# A target energy above the bulk among sheets that contain rhenium

Here we search 13 sheets that contain rhenium for one whose energy above the bulk comes to 0.21 J/m² within 0.01 J/m². Calculations with rev-vdW-DF2 in VASP are run for one candidate at a time.

Earlier calculations already give the mean nearest-neighbour distance of each candidate, as listed in the following table.

```
candidate,form,mean nearest-neighbour distance (Å)
ReWMoS6,2 layers,2.395
Cu2ReBr6,2 layers,2.391
ReW2S6,2 layers,2.410
ReMoS4,2 layers,2.388
Na2ReI6,2 layers,2.840
ReWO6,single layer,1.817
ReWMo2S8,2 layers,2.407
ReMoSe4,single layer,2.523
ReWS4,single layer,2.400
Ag2ReCl6,2 layers,2.414
LiAgReI6,single layer,2.793
ReMo2Se3S3,single layer,2.436
ReSnS4,2 layers,2.319
```

Earlier results for sheets that contain rhenium show that those with a larger mean nearest-neighbour distance mostly have a lower energy above the bulk. We used this to guide our choice of candidates. The first candidate is Ag2ReCl6, and its energy above the bulk comes out as 0.28 J/m². The result is above the target. Following the rule of thumb, we turn to a larger mean nearest-neighbour distance and try ReMoSe4 (2.523 Å), which gives 0.39 J/m². The result for ReMoSe4 does not fit the rule of thumb, since it lies further from the target than before. More than the mean nearest-neighbour distance must play a part, so we keep searching. We need to bring the value down, so the next crystal should have a larger mean nearest-neighbour distance. We pick LiAgReI6 (2.793 Å) and get 0.24 J/m². That lies above the target, so we move to Na2ReI6, which has a larger mean nearest-neighbour distance of 2.840 Å. The calculation gives 0.21 J/m². That matches the target of 0.21 J/m², and so this crystal is the one sought. The search took four runs in total.